Which share of As replaced by Sb gives Be2SiSnAs4 (I-4) a bulk modulus of 62.6 GPa, allowing 0.7 GPa? The answer comes from calculations with PET-MAD-S 1.6, run in UPET 0.3.1. Runs can only be done at 0, 25, 50, 75 and 100 %. Nothing in between is available.

At 25 %, the first calculation yields 65.9 GPa. The value is above the target. To find the direction, a second run is made at 50 %, giving 62.3 GPa. The target of 62.6 GPa is met within the tolerance, and the search finishes after two runs.